Among 12 crystals with the rutile structure, we look for a lattice parameter a of 4.753 Å within 0.070 Å, calculating one candidate after another with PET-OMat-S in UPET.

The table below lists the mean atomic mass of each candidate, which is already known:

```
candidate  mean atomic mass (u)
PbO2                         80
GeO2                         35
TaO2                         71
CoF2                         32
FePb2                       157
CaC2                         21
IrO2                         75
SiO2                         20
SnO2                         50
HfS2                         81
CaSi2                        32
CO2                          15
```

For crystals with the rutile structure, earlier results link a higher mean atomic mass to a larger lattice parameter a in most cases. Candidates are picked with this in mind.

The first result, for SnO2, is 4.837 Å. Too high. The next choice is CoF2, whose mean atomic mass of 32 u is lower, and its result is 4.774 Å. This crystal falls within the tolerance and is therefore the match. The search took two runs.